## Pressure needed for a chosen mean nearest-neighbour distance in Na2Ti3Cl8 (R-3m)

Target: a mean nearest-neighbour distance of 2.54 Å for Na2Ti3Cl8 (R-3m), within 0.01 Å. I vary the pressure and calculate with PET-OMat-S, using UPET. I have no settings other than 0, 1, 2 and 4 GPa to work with.

The first run, at 0 GPa, gives 2.58 Å. So far the result is too high. I know that pressure usually brings the atoms closer together. That points to 1 GPa, and there I got 2.56 Å. A straight line through the last two runs reaches the target at about 2.0 GPa. The nearest setting available is 2 GPa, which gives 2.54 Å. That is within the tolerance, so I stop here.